Among 11 crystals of three elements, we want the one that reaches a Debye temperature of 156.1 K, within 20.0 K. We compute the Debye temperature with MACE-MPA-0 in MACE 0.3.16, one crystal after another. The table gives the mean atomic mass of each candidate, which we know from the start:

| candidate | mean atomic mass (u) |
|---|---|
| Mo2AsP (P-6m2) | 74 |
| CdSnO3 (R32) | 56 |
| Na2SnO3 (Cmcm) | 35 |
| MgAl2N2 (R-3m) | 21 |
| GePb2C (P3m1) | 125 |
| YNbN2 (P3m1) | 52 |
| ZrHfN2 (C2/m) | 74 |
| NiPtRu2 (C2/m) | 114 |
| Al6Ni5Rh (P4/mmm) | 47 |
| TaNb5C6 (P-6) | 60 |
| Ni3Au2Sb2 (Cm) | 116 |

Among crystals of three elements, a higher mean atomic mass mostly goes with a lower Debye temperature, judging by earlier results. That guides our choice here.

We try Na2SnO3 first and find 335.1 K.

The result is above the target, so we go for a higher mean atomic mass. With ZrHfN2, at 74 u, we get 514.6 K.

The result for ZrHfN2 moves away from the target, against the rule of thumb, so mean atomic mass is not all that matters. We keep searching. Since we're above the target, we try Ni3Au2Sb2, with its higher mean atomic mass of 116 u. It gives 209.9 K.

We take a linear estimate through the last two results: a mean atomic mass of about 123 u. The best match left is GePb2C, at 125 u, which gives 168.0 K.

This crystal fits 156.1 K, and the search ends here after four runs.